# Choice of biaxial strain in the (010) plane for a set strain normal to the plane of TiO2 (Pbcn)

The question is at which biaxial strain in the (010) plane the strain normal to the plane of TiO2 (Pbcn) reaches 3.34 %, within 0.30 %. Calculations with vdW-DF-cx in SIESTA answer it. Only the settings -3, -1.5, +1.5 and +3 % are available for runs.

A first calculation at -1.5 % yields 1.58 %. The value so far is too low. It is known that a crystal that is stretched in a plane usually gets thinner across it. The next setting is chosen on the side this points to. That setting is -3 %. It gives 3.34 %. This is close enough to the target. No further runs are needed.